**Search for a specified density in crystals of space group Pm**

This section identifies which of 12 crystals of space group Pm reaches a density of 5.382 g/cm³ to within 0.090 g/cm³. Each candidate is calculated in turn with GFN1-xTB in tblite. For each candidate, the mean atomic mass is available in advance, as listed below.

\begin{tabular}{lr}
\hline
candidate & mean atomic mass (u) \\
\hline
W2SeS3 & 90 \\
Si3Ge2PbC2 & 58 \\
Si10GeSn4C & 53 \\
Al2Ga2As2PN & 49 \\
Si5PbN8 & 33 \\
Si3Ge3SnC & 54 \\
B12BiSb2As3P6 & 41 \\
ScAl2GaP4 & 37 \\
ScAl4Ga2InP8 & 41 \\
Al4Ga4SbAs7 & 65 \\
In3AsP2 & 80 \\
Al5GaAs2P4 & 40 \\
\hline
\end{tabular}

The choice of candidates follows a trend from earlier results for crystals of space group Pm: a higher mean atomic mass mostly comes with a higher density.

We start with B12BiSb2As3P6, which gives 5.098 g/cm³.

The value is too low. We therefore turn to Al2Ga2As2PN, whose mean atomic mass is higher at 49 u, and obtain 4.059 g/cm³.

The result for Al2Ga2As2PN moved away from the target, against the rule of thumb, so the mean atomic mass is not the only factor. The search continues. To raise the result, we select Si3Ge2PbC2, with a higher mean atomic mass of 58 u. Its value is 5.352 g/cm³.

This crystal meets the target, and no further candidates are examined.